# Density of ZnCdW2O8 (P2) as a function of biaxial strain in the (100) plane

The aim of this series of runs is to find the biaxial strain in the (100) plane at which the density of ZnCdW2O8 (P2) reaches 7.915 g/cm³, within 0.009 g/cm³. Each run is a PBEsol calculation in GPAW. Runs can be carried out at -0.8, 0, +0.8 and +1.6 % and at no other settings.

The initial run is made at 0 % and gives 7.977 g/cm³. The value so far was too high, and since stretching a crystal usually lowers its density, the search moved to +0.8 %, which gave 7.917 g/cm³. With this the search was complete, since the result is within the tolerance.